The mean nearest-neighbour distance of crystals of space group P-43m and the search for a target value

Here, 13 crystals of space group P-43m are candidates. One of them should have a mean nearest-neighbour distance of 1.944 Å, within 0.030 Å. The candidates are calculated one by one with LAK, using VASP. The table below gives the known mean atomic mass of every candidate.

```
candidate    mean atomic mass (u)
Ga3AlN4                     36.52
Al3BN4                      18.47
Be3CdSe4                    56.92
Sn3C5                       52.02
In4Sb3N                    104.82
Si3Ge5                      55.93
In4As3N                     87.26
TiAl3N4                     23.11
Li8AlGa3Rh4                 43.96
Ga4As3P                     66.83
Hf4CoIr3Sb4                153.05
Zr4CoIr3Sb4                123.96
In4P3N                      70.78
```

Earlier results for crystals of space group P-43m show that those with a higher mean atomic mass mostly have a larger mean nearest-neighbour distance. This is used to guide the choice.

First, Al3BN4 is calculated. The result is 1.748 Å.

This is too low. So a crystal with a higher mean atomic mass is taken next: Li8AlGa3Rh4, with 43.96 u. It gives 2.587 Å.

From a straight line through the last two results, about 24.42 u is expected for the mean atomic mass. TiAl3N4 is nearest among those left, with 23.11 u. It gives 1.921 Å.

This crystal meets the requirement. The search is finished after three runs.